Finding a target lattice parameter a among crystals of space group R3

Which of 12 crystals of space group R3 has a lattice parameter a of 6.8426 Å, within 0.0700 Å? To find out, the lattice parameter a is calculated with r2SCAN+rVV10 in the unnamed code for one candidate at a time. For every candidate we already know the mean atomic mass, as given in the following table.

\begin{tabular}{lr}
\hline
candidate & mean atomic mass (u) \\
\hline
Li2BiSbO6 & 44.06 \\
Cu4SiGeSn2O12 & 39.22 \\
Al4Pt3Ir & 110.67 \\
TiGaCl6 & 41.29 \\
Li2VBiO6 & 36.98 \\
LaAl2GaO6 & 35.86 \\
TiZn2PbO6 & 48.18 \\
Li2BiPO6 & 34.98 \\
NiIClO8 & 31.73 \\
Cd2SiGeO6 & 42.15 \\
Zn2SiSnO6 & 37.35 \\
Cr2SiGeTe6 & 97.03 \\
\hline
\end{tabular}

The search is guided by a trend seen in earlier results for crystals of space group R3, namely that those with a higher mean atomic mass mostly also have a larger lattice parameter a.

Starting with Zn2SiSnO6, we obtain a lattice parameter a of 5.0508 Å.

To raise the value, the next candidate is Cr2SiGeTe6, with a higher mean atomic mass, namely 97.03 u. Its result is 6.8406 Å.

With this value inside the tolerance, the search is complete after two runs, and this crystal is the one sought.